We want the strain along [001] under uniaxial stress at which Na2SrGeS4 (I-42m) has a minimum direct gap of 2.376 eV, to within 0.006 eV. The runs below use PBEsol in GPAW. Only the settings -3, -1.5, 0, +1.5 and +3 % can be used here, so any value in between has to be judged from these runs.

A first calculation at 0 % returns 2.428 eV. That is too high, and a single run does not tell us which way to move. A second run at +1.5 % gives 2.400 eV.

A straight line through the last two runs reaches the target at about +2.8 %. The nearest available setting is +3 %, which gives 2.377 eV. This is acceptably close to the target of 2.376 eV, so the search is complete.